## Finding the share of Ga replaced by Al that gives LiGaO2 (P4/mmm) a chosen volume per atom

The question is at which share of Ga replaced by Al the volume per atom of LiGaO2 (P4/mmm) reaches 7.960 Å³, within 0.050 Å³. Calculations with PBE+D3 in GPAW 26.7.0 answer it. Runs are available only at the following settings: 0, 33.3, 66.7 and 100 %.

Run one is at 33.3 %. It gives 8.273 Å³. The value is too high. One run gives no direction. The second run, at 100 %, yields 7.631 Å³. Drawing a straight line through the last two results gives about 66 %. The closest setting available is 66.7 %. It yields 7.957 Å³. This is close enough to the target. No further runs are needed.